**Tuning the minimum direct gap of ZrPb3O5 (I4/mcm) by pressure**

Search over pressure for ZrPb3O5 (I4/mcm). Target minimum direct gap: 1.484 eV within 0.008 eV. Each run is an LDA calculation in SIESTA. The input structures had been relaxed with PBEsol first. The choice is limited to 0, 1.5, 3 and 6 GPa. Runs at other settings are not possible.

Starting point: 0 GPa. Result: 1.647 eV. Run one was at an extreme setting. The value was above the target. Only one direction is left to search. 3 GPa was tried next. Result: 1.554 eV. Drawing a straight line through the two latest runs points to about 5.3 GPa. So the next run is at 6 GPa, which gives 1.485 eV. The value is within the tolerance. The target was 1.484 eV. Runs made: three runs.